For ZrSi2N4 (Pm), we search for the strain along [010] under uniaxial stress that gives a volume per atom of 12.251 Å³ within 0.010 Å³, calculating each setting with PET-OMat-S in UPET. Keep in mind that calculations are available only at -3.6, -2.4, -1.2 and 0 %, so the answer has to be one of these settings.

At 0 %, the first calculation yields 12.348 Å³. So far the result is too high. Recall that stretching a crystal usually gives it more volume. Following that, we try -2.4 % next and obtain 12.162 Å³. A straight line through the last two runs reaches the target at about -1.3 %. The nearest available setting is -1.2 %, which gives 12.255 Å³. That is within the tolerance, which ends the search after three runs.